**A step-by-step search among crystals of four elements for a target formation energy**

In this example we search among 11 crystals of four elements. The goal is a formation energy of -0.1618 eV/atom, within 0.0300 eV/atom. We run LDA calculations in CP2K, one candidate after another. For each candidate, the mean nearest-neighbour distance has been calculated before. These values are collected below.

\begin{tabular}{lrr}
\hline
candidate & structure & mean nearest-neighbour distance (Å) \\
\hline
AlB5Sb2N4 & Cm & 1.62 \\
Al2InSbAs2 & Imm2 & 2.50 \\
ZnCdSeS & Amm2 & 2.53 \\
GaIn5Sb3As3 & Cm & 2.64 \\
MgZn3SeS3 & P3m1 & 2.33 \\
AlGaPN & Pmn2\_1 & 2.01 \\
In7As2P3N2 & Cm & 2.38 \\
AlGa4In3Sb8 & Pm & 2.66 \\
KAg2AsO4 & I-42m & 1.98 \\
Zn2SiGeAs4 & Pc & 2.37 \\
SnBiSbSe4 & R3m & 2.82 \\
\hline
\end{tabular}

For crystals of four elements, a larger mean nearest-neighbour distance mostly goes with a higher formation energy. Earlier results show this. It helps us pick the next candidate.

The first candidate is AlGaPN. Its formation energy comes out as -0.5982 eV/atom. This falls short of the target. Next we look for a larger mean nearest-neighbour distance. We take In7As2P3N2, whose mean nearest-neighbour distance is 2.38 Å. It yields -0.1132 eV/atom. A linear estimate from the last two results places the target near a mean nearest-neighbour distance of 2.34 Å. The closest remaining candidate is MgZn3SeS3, at 2.33 Å, giving -0.9809 eV/atom. The target is higher than this. We move to a crystal with a larger mean nearest-neighbour distance. That is Zn2SiGeAs4, at 2.37 Å. The result is -0.1421 eV/atom. That is a match. The crystal meets the target of -0.1618 eV/atom, and the search ends after four runs.